Finding the strain along [010] under uniaxial stress that gives TaGa (Cmmm) a chosen mean nearest-neighbour distance

The question is: what strain along [010] under uniaxial stress brings the mean nearest-neighbour distance of TaGa (Cmmm) to 2.7813 Å, to within 0.0020 Å? The calculations use PBE in GPAW. Runs can be done at -3, -1.5, 0, +1.5 and +3 %, and at no other setting.

We start at 0 %. The result is 2.7754 Å. The value is below the target. With only one run we cannot tell which way to move, so we try -3 %. The result is 2.7991 Å.

We know the target lies between the results for -3 % and 0 %, so we run at -1.5 % in between. It gives 2.7862 Å. Settings -1.5 % and 0 % bracket the target of 2.7813 Å, yet both results lie outside the tolerance, and no setting exists between them. The best available result is therefore 2.7862 Å, obtained with -1.5 %. Drawing a straight line between the two results gives about -0.8 % as the point where the target would be reached.